**Finding a crystal with a set formation energy among crystals of space group Pmma**

We searched 9 crystals of space group Pmma for a formation energy of 0.183 eV/atom within 0.040 eV/atom, running PBEsol in Quantum ESPRESSO on one candidate at a time.

The table below lists the volume per atom of each candidate from earlier calculations.

\begin{tabular}{lr}
\hline
candidate & volume per atom (Å³) \\
\hline
InAu3S2 & 26.48 \\
VPt & 13.76 \\
SnPb & 37.89 \\
TaNbB2O8 & 8.84 \\
SiGe & 21.30 \\
PtW & 15.04 \\
TlPbBrCl2 & 35.36 \\
ZrTiGe2 & 17.16 \\
SrCd4Ir & 22.99 \\
\hline
\end{tabular}

We relied on a trend seen earlier for crystals of space group Pmma, where those with a larger volume per atom mostly also had a higher formation energy.

For the first candidate, TaNbB2O8, the formation energy came out as -2.753 eV/atom. Too low: the next choice was SnPb, whose volume per atom was larger at 37.89 Å³. The result was 0.178 eV/atom. With this result the crystal was identified, and the search was complete.